# Screening crystals that contain palladium for a target maximum atomic spin moment

The search covers 13 crystals that contain palladium and looks for a maximum atomic spin moment of 3.0 μB, allowing 0.1 μB. Candidates are calculated singly with PBEsol, using GPAW. The table below lists the mean nearest-neighbour distance of each candidate, as known from earlier calculations.

```
candidate,mean nearest-neighbour distance (Å)
FeCoPd2 (Pmmm),2.63
Co3Pd2PtSi3 (Amm2),2.33
Fe2CoPd (Pmmm),2.50
FePd2Pt (F-43m),2.65
MnFePd6 (P4/mmm),2.70
CoPd (Pmma),2.57
TiFePd6 (P4/mmm),2.72
CoPd3 (Cu3Au type),2.69
FePd6Pt (P4/mmm),2.70
FeCoPdPt (Pmmm),2.64
Fe4Co3Pd (P4/mmm),2.45
MnFe2PdPt2 (P4/mmm),2.66
Co2Ni2PdPt3 (P4mm),2.61
```

In earlier results for crystals that contain palladium, crystals whose mean nearest-neighbour distance is larger mostly have a maximum atomic spin moment that is larger, which serves as a guide for the selection.

Beginning with MnFePd6, the workflow obtains a maximum atomic spin moment of 3.7 μB. With the last result too high, Co2Ni2PdPt3 is chosen next for its smaller mean nearest-neighbour distance of 2.61 Å. Its calculation gives 1.9 μB. Following a straight line through the previous two results, the target should lie at a mean nearest-neighbour distance near 2.67 Å. Of the crystals not yet calculated, MnFe2PdPt2 (2.66 Å) is closest, giving 3.4 μB. A linear estimate based on the last two results points to a mean nearest-neighbour distance of about 2.65 Å, so FePd2Pt, whose mean nearest-neighbour distance of 2.65 Å is nearest among those left, is calculated next. It gives 3.2 μB. This is too high, so the next candidate should have a smaller mean nearest-neighbour distance. The choice is FeCoPd2, whose mean nearest-neighbour distance is 2.63 Å, and it gives 2.9 μB. The result matches the target of 3.0 μB within the tolerance, so the search stops with this crystal.